Among 13 crystals that contain calcium, one with a Young's modulus of 90.39 GPa, within 4.00 GPa, is sought. Candidates are calculated one at a time with PBE in VASP 6.6.1.

The table below lists the formation energy of every candidate, taken from earlier calculations.

| candidate | structure | formation energy (eV/atom) |
|---|---|---|
| Sr5Ca3 | I4/mmm | 0.018 |
| Ca3SnS | Pm-3m | -1.109 |
| CaNbAsO6 | P312 | -2.273 |
| Ca2WSeO8 | I-4 | -2.149 |
| Ca2Cd2SbAsI2 | Fmm2 | -0.727 |
| CsCaIBr2 | P4/mmm | -1.953 |
| BaCaTi4Pb2O12 | Amm2 | -2.740 |
| BaCaTi2O6 | Fm-3m | -3.075 |
| CaCdF4 | Pmmn | -3.055 |
| Ca2FeH6 | Fm-3m | -0.537 |
| Ca4TeCI2 | C2/m | -1.044 |
| SrCaCd2 | Heusler | -0.341 |
| Ca2CrWO8 | I-4m2 | -2.520 |

Among crystals that contain calcium, a higher formation energy has mostly come with a lower Young's modulus in earlier results, which guides the selection.

For Ca4TeCI2, the first candidate, the Young's modulus comes out as 43.48 GPa.

This result is too low, so a crystal with a lower formation energy is taken next: CsCaIBr2, with a formation energy of -1.953 eV/atom. It gives 24.18 GPa.

The rule of thumb fails for CsCaIBr2, whose result moved away from the target, so more than the formation energy is at work. The search goes on. Since the result is too low, CaCdF4 is taken next, with its lower formation energy of -3.055 eV/atom. It gives 86.66 GPa.

This is the crystal in question, and no further candidates need be examined.